Results of the longitudinal speed of sound search over crystals that contain oxygen

The question was which of 14 crystals that contain oxygen has a longitudinal speed of sound of 4.326 km/s, within 0.100 km/s. I calculated the longitudinal speed of sound one candidate at a time with PBE in VASP. From calculations done before, the volume per atom of each candidate is as follows:

\begin{tabular}{lr}
\hline
candidate & volume per atom (Å³) \\
\hline
YAl2GaO6 (R3) & 10.3 \\
CsAu3O2 (P-3m1) & 28.9 \\
La2LuYO6 (P3m1) & 14.9 \\
NaLaTi2O6 (Fm-3m) & 11.9 \\
Zn2SeO (Cmmm) & 18.1 \\
BaZrO3 (cubic perovskite) & 15.1 \\
Zn5BeO6 (P31m) & 11.3 \\
Ba2TaBiO6 (C2/m) & 16.2 \\
ZrSiN2O (Cc) & 15.7 \\
NaLiNb2O4 (P-3m1) & 10.4 \\
K2BiSbO6 (R3) & 17.0 \\
WO3 (P6/mmm) & 15.4 \\
BaSrTiSnO6 (Pmm2) & 13.6 \\
Li2TaPO6 (R-3) & 9.1 \\
\hline
\end{tabular}

Earlier results for crystals that contain oxygen show that those with a larger volume per atom mostly have a lower longitudinal speed of sound, so I used that to guide the choice.

I started with La2LuYO6, which gave 4.691 km/s.

Too high, so I picked ZrSiN2O, whose volume per atom of 15.7 Å³ is larger. Its result was 7.402 km/s.

Against the rule of thumb, ZrSiN2O took the result further from the target, which shows that the volume per atom isn't all that matters. To bring the value down, I chose CsAu3O2, with a larger volume per atom of 28.9 Å³, and it gave 1.287 km/s.

The value was below the target. Going to a smaller volume per atom meant K2BiSbO6, at 17.0 Å³, which gave 4.334 km/s.

This one fits, and the search ended after four runs.